### The biaxial strain in the (10-10) plane needed for a chosen volume per atom in Ba2PCl (R-3m)

The question is at which biaxial strain in the (10-10) plane the volume per atom of Ba2PCl (R-3m) reaches 35.09 Å³, within 0.10 Å³. We answer it with SevenNet-l3i5 calculations in SevenNet 0.13.0. The available runs are at -1.5, 0, +1.5 and +3 % only.

The first run, at 0 %, gives 35.75 Å³.

The value so far is too high. Since stretching a crystal usually gives it more volume, the next setting to try is -1.5 %, and it gives 35.13 Å³.

That is inside the tolerance. No further runs are needed.